At what biaxial strain in the (001) plane does the mean nearest-neighbour distance of Ba2ZrSnO6 (Fm-3m) reach 2.245 Å, within 0.001 Å? This is determined by calculations with rigid-ion Morse in LAMMPS 22 Jul 2025. The available settings are limited to -1, 0, +1 and +2 %, and no runs can be made at other values.

The search begins at 0 %, with a result of 2.240 Å.

As stretching a crystal usually moves its atoms apart, and the present result is too low, the setting +1 % lies on the appropriate side. Its run gives 2.245 Å. The target is 2.245 Å, and this result falls within the tolerance. The search ends after two runs.